Calculations with r2SCAN in VASP are used to find the biaxial strain in the (0001) plane that brings the band gap of AlInAsP (R3m) to 1.49 eV, within 0.02 eV. Calculations can be done at 0, +1, +2 and +3 % and at no other setting.

A first calculation at 0 % yields 1.72 eV. A value that is too high at the outermost setting leaves a single direction open. The search therefore continues with +1 % and obtains 1.65 eV. A linear estimate from the last two runs puts the target at about +3.3 %. The nearest available setting, +3 %, gives 1.32 eV. The last two runs, joined by a straight line, point to about +2.0 %. At +2 %, the nearest setting available, the result is 1.49 eV. This is within the tolerance, and the search ends.